Task: find the share of Cl replaced by Br that brings the density of AcClO (P4/nmm) to 7.926 g/cm³. The result may deviate by 0.030 g/cm³. We compute with PBEsol in the unnamed plane-wave code. The available settings are 0, 25, 50, 75 and 100 %. No others can be used.

We start at 0 %. The result is 7.416 g/cm³.

An extreme setting was tried first. The value there is too low. Only one direction is left open. Setting 25 % is run next. It yields 7.549 g/cm³.

A linear estimate puts the target at about 96 %. The closest setting we can use is 100 %. This yields 7.945 g/cm³.

That lies within the tolerance. The search took three runs.